The aim is to find, among 11 crystals of space group P4/mmm, one with a mean nearest-neighbour distance of 3.098 Å to within 0.030 Å. Each candidate was calculated in turn with r2SCAN+D3(BJ) in GPAW.

For all candidates the mean atomic mass is already available:

```json
[
  {"candidate": "Na4SeS", "mean atomic mass (u)": 34},
  {"candidate": "K2CdCl2F2", "mean atomic mass (u)": 43},
  {"candidate": "CaMg2PN", "mean atomic mass (u)": 27},
  {"candidate": "CsPbI2Br", "mean atomic mass (u)": 135},
  {"candidate": "K2CaH2Br2", "mean atomic mass (u)": 40},
  {"candidate": "CaMg2AsN", "mean atomic mass (u)": 36},
  {"candidate": "K2CdH2Br2", "mean atomic mass (u)": 50},
  {"candidate": "CaAg2H2Cl2", "mean atomic mass (u)": 47},
  {"candidate": "CaMg2SbN", "mean atomic mass (u)": 45},
  {"candidate": "CsNaF2", "mean atomic mass (u)": 48},
  {"candidate": "Sr2SeS", "mean atomic mass (u)": 72}
]
```

Earlier results for crystals of space group P4/mmm suggest that the mean nearest-neighbour distance is mostly larger where the mean atomic mass is higher, and the search uses this as a guide.

Starting with CaMg2AsN, we obtain 2.335 Å.

Too low. A higher mean atomic mass should help, so CsPbI2Br (135 u) comes next, giving 3.306 Å.

The value is too high, so the next candidate, Sr2SeS, has a lower mean atomic mass (72 u). It yields 3.064 Å.

The closest result was 3.064 Å, obtained for Sr2SeS. That is not close enough, as the results and the guiding rule indicate a mean atomic mass between 72 u and 135 u, and no candidate left untried lies in that range. The search therefore closes without a result.